**Screening crystals of four elements by minimum direct gap**

Find one of 12 crystals of four elements whose minimum direct gap is 4.25 eV, within 0.10 eV. You compute the candidates one after another using HSE06@PBE in GPAW. A separate PBE relaxation fixed the crystal structures before this step. For each candidate you already know the mean atomic mass, as listed here.

```
candidate   structure  mean atomic mass (u)
Ba2YTaO6        Fm-3m                    64
HfGaN2F         P-6m2                    59
Mg2CdHgTe4         Cm                   109
Li2HgSi2O6        R-3                    33
Mg2ZnCdS4        P4mm                    44
Zn2CdSe2S          Cm                    72
HfSiGe2O8        Immm                    40
NbGaPb2O6      P4/mmm                    67
Al2Ga2AsP3         Cm                    45
GaInBN3            Cm                    40
LiMg6GaO8      P4/mmm                    22
MgZn2Cd3O6       P3m1                    49
```

The choice follows a trend from earlier results for crystals of four elements. Where the mean atomic mass is higher, the minimum direct gap is mostly smaller.

First you compute Zn2CdSe2S and get 1.87 eV. That is too low, so the next candidate has a lower mean atomic mass: LiMg6GaO8, with 22 u. It gives 4.56 eV. From a linear estimate, the target sits at a mean atomic mass of about 28 u. Li2HgSi2O6, with 33 u, is the nearest candidate left and gives 3.48 eV. The search ends here without a match. The results so far and the rule that guides the search place the mean atomic mass of the wanted crystal between 22 u and 33 u, but none of the untried candidates lies in that range. The closest result is that of LiMg6GaO8, at 4.56 eV.